Screening sheets that contain cadmium by energy above the bulk

Our goal is an energy above the bulk of 0.19 J/m², within 0.02 J/m², among 11 sheets that contain cadmium. We run PET-MAD-S 1.6+D3(BJ) in UPET on one candidate at a time.

For each candidate, the mean nearest-neighbour distance is known from previous calculations:

| candidate | form | mean nearest-neighbour distance (Å) |
|---|---|---|
| CdPb3O4 | single layer | 2.28 |
| CdCl2 | 2 layers | 2.64 |
| Cd2SbPS6 | single layer | 2.29 |
| CaCdI4 | 3 layers | 3.03 |
| CdI2 | 4 layers | 2.99 |
| TiCdCl6 | single layer | 2.39 |
| CdBr2 | 2 layers | 2.78 |
| CdBiClO2 | single layer | 2.20 |
| AlInCdS4 | single layer | 2.37 |
| CdMoTeO6 | single layer | 1.86 |
| CdHgPCl | 2 layers | 2.53 |

Within sheets that contain cadmium, earlier results link the two properties. Crystals with a larger mean nearest-neighbour distance mostly have a lower energy above the bulk, and we pick the next candidate with this in mind.

1. The search begins with CdCl2. Its energy above the bulk is 0.23 J/m².
2. We are above the target. The next crystal, CdBr2, has a larger mean nearest-neighbour distance (2.78 Å) and gives 0.25 J/m².
3. The result for CdBr2 breaks the rule of thumb, a reminder that the mean nearest-neighbour distance is not the only factor. The search continues. To bring the result down, we choose CdI2, whose mean nearest-neighbour distance of 2.99 Å is larger. Its result is 0.23 J/m².
4. The value is above the target, so we go to a larger mean nearest-neighbour distance. CaCdI4, with 3.03 Å, gives 0.20 J/m².

We found it: CaCdI4 comes out at 0.20 J/m², within tolerance, after four runs.